To identify a crystal with a minimum direct gap of 3.911 eV (tolerance 0.100 eV) among 10 crystals of space group C2/m, PBEsol calculations were run in SIESTA for one candidate at a time. All crystal structures had been relaxed with r2SCAN before these calculations.

The mean atomic mass was already known for every candidate and is listed below.

```
candidate  mean atomic mass (u)
NbAlO4                     30.6
Cd2As2O7                   44.2
Na2HfZnO4                  44.2
La2LuAlO6                  57.6
YIn4N5                     61.8
Ge3Te2Se                   92.0
Zn2As2O7                   35.7
TaNO                       70.3
Mg4ZnO5                    24.3
GaSbO4                     42.6
```

The choice was guided by earlier results for crystals of space group C2/m, in which a higher mean atomic mass mostly went with a smaller minimum direct gap.

1. A first calculation for Ge3Te2Se yielded a minimum direct gap of 0.268 eV.
2. The result was too low, so a crystal with a lower mean atomic mass was chosen next: Zn2As2O7, with a mean atomic mass of 35.7 u. It gave 2.488 eV.
3. The next candidate, Mg4ZnO5, was chosen for its lower mean atomic mass of 24.3 u, because the previous value was too low. It gave 3.957 eV.

This crystal was therefore the one sought, and the search ended.